# The Debye temperature of crystals that contain zirconium and how to select by it

We want to find, among 11 crystals that contain zirconium, a crystal with a Debye temperature of 590.81 K, allowing 20.00 K either way. The Debye temperature is calculated one candidate after another with SevenNet-0 in SevenNet.

For each candidate we already know the mean atomic mass, as shown in the following table.

| candidate | structure | mean atomic mass (u) |
|---|---|---|
| Zr3HfO8 | R-3m | 48.35 |
| ZrSi2GeO8 | C2/m | 29.00 |
| Zr2Ti2CrN5 | Immm | 40.02 |
| ZrHfGe2O8 | I-4 | 45.25 |
| ZrHfGe2 | P4/mmm | 103.74 |
| ZrTiNbO6 | P3m1 | 36.44 |
| ZrVSi4 | P2/c | 42.42 |
| Ba2ZrTiO6 | P4mm | 50.97 |
| Zr5HfAgAu2 | Fmm2 | 126.27 |
| ZrVCN | R3m | 42.05 |
| Zr3Nb3Hg2 | R-3 | 119.20 |

Earlier results for crystals that contain zirconium show that mean atomic mass and Debye temperature mostly move in opposite directions, so that a higher mean atomic mass tends to go with a smaller value of Debye temperature. We use this to guide the choice among the candidates.

The search opens with Ba2ZrTiO6, whose Debye temperature is 498.25 K. Since the result is too low, we choose ZrSi2GeO8, whose mean atomic mass of 29.00 u is lower. The calculation gives 782.16 K. The straight line through the two latest results meets the target at a mean atomic mass of about 43.81 u. Among the remaining crystals ZrVSi4, with 42.42 u, is closest, and its result is 409.14 K. If the last two results are joined by a straight line, the target falls at a mean atomic mass of about 35.88 u. The remaining candidate closest to this is ZrTiNbO6, with 36.44 u, and we find 583.00 K. So the answer is ZrTiNbO6, with 583.00 K, found after four runs.